## Tuning the mean nearest-neighbour distance of SnS2 (single layer) by biaxial strain in its plane

Calculations with LDA, performed in GPAW, are used to determine the biaxial strain in its plane at which the mean nearest-neighbour distance of SnS2 (single layer) equals 2.564 Å to within 0.001 Å. Within this study, a crystal can be evaluated at 0, +0.75, +1.5 and +3 % only.

At +3 %, the initial calculation yields 2.578 Å. So far the value is too high. It is known that stretching a crystal usually moves its atoms apart. The search therefore moves to +1.5 %, and the result is 2.564 Å. This value satisfies the tolerance, and the search therefore ends.